We want to find the strain along [110] under uniaxial stress at which TiN (rock salt) has a density of 5.525 g/cm³, give or take 0.007 g/cm³. To do so, we run calculations with PBEsol in GPAW 26.7.0. It helps to keep in mind that the calculations cover just -3.6, -2.4, -1.2 and 0 %, and nothing beyond these settings.

The search opens at 0 %, with a result of 5.506 g/cm³. With the current result too low, physics offers a clear hint: stretching a crystal usually lowers its density. Following that hint, the search moves to -2.4 %, which gives 5.575 g/cm³. Drawing a straight line through the two most recent results points to about -0.7 %. We take the closest setting, -1.2 %, and get 5.540 g/cm³. The target of 5.525 g/cm³ lies between the results for -1.2 % and 0 %, two neighbouring settings, but neither of them comes within the tolerance. The closer of the two is -1.2 %, with 5.540 g/cm³. A straight line drawn between the two results would reach the target at about -0.7 %.